I tried to determine the biaxial strain in its plane at which BiCl3 (single layer) reaches a band gap of 4.17 eV, allowing a deviation of 0.01 eV. All runs were done with HSE06@PBE in GPAW. The crystal structures used here had already been relaxed with PBEsol. The settings available to me were -2.4, -1.2, 0, +1.2 and +2.4 %, and no others.

The first calculation was at +1.2 %, and the result was 4.25 eV.

Since the result was too high and a single run did not show the direction, I ran a second calculation at +2.4 %, which gave 4.17 eV.

The result is within the tolerance, which ended the search after two runs.